Which of 13 crystals that contain titanium has a mean nearest-neighbour distance of 2.2035 Å, within 0.0200 Å, is determined by calculating the mean nearest-neighbour distance of one candidate at a time with SevenNet-0 in SevenNet. Known values of the mean atomic mass are available for all candidates and are given in the following table.

| candidate | mean atomic mass (u) |
|---|---|
| HfTi3O8 (P2) | 37.5 |
| Hf2TiCN2 (P3m1) | 74.1 |
| TiHg2Se4 (I-4) | 109.3 |
| Ti3MoSi2C6 (C2) | 30.6 |
| Ti3Co2NiSi3 (Amm2) | 44.9 |
| Hf3TiO8 (Amm2) | 59.3 |
| HfTi3O8 (I-42m) | 37.5 |
| BaTiO3 (R3m) | 46.6 |
| TiAg3 (Cu3Au type) | 92.9 |
| HfTiN2 (Pmmn) | 63.6 |
| TiHClO (Pmm2) | 25.1 |
| ZrHf2Ti3H6 (Pm) | 49.8 |
| Ti4Cr2CN (P-3m1) | 40.2 |

Earlier results show that for crystals that contain titanium the mean nearest-neighbour distance is mostly larger when the mean atomic mass is higher. The choice of candidates follows this trend.

For the first candidate, HfTiN2, the mean nearest-neighbour distance comes out as 2.1662 Å.

With the value too low, the next choice is Hf2TiCN2, whose mean atomic mass of 74.1 u is higher. The calculation gives 2.2143 Å.

The value is within the tolerance of the target, so this is the crystal that was looked for, and two runs were needed.